The objective is a density of 7.92 g/cm³ for LuYO3 (P3m1), to within 0.01 g/cm³, by adjusting the biaxial strain in the (0001) plane. Each run is a PBEsol calculation in ABINIT. Only the following settings can be evaluated: -1, 0, +1 and +2 %.

The starting point is 0 %. The result there is 8.06 g/cm³. With the result too high, the next setting is chosen on the side indicated by physics: stretching a crystal usually lowers its density. The run at +1 % returns 7.99 g/cm³. A straight line through the last two runs reaches the target at about +2.0 %. The nearest available setting is +2 %, which gives 7.92 g/cm³. The result is close enough to the target, and the search stops after three runs.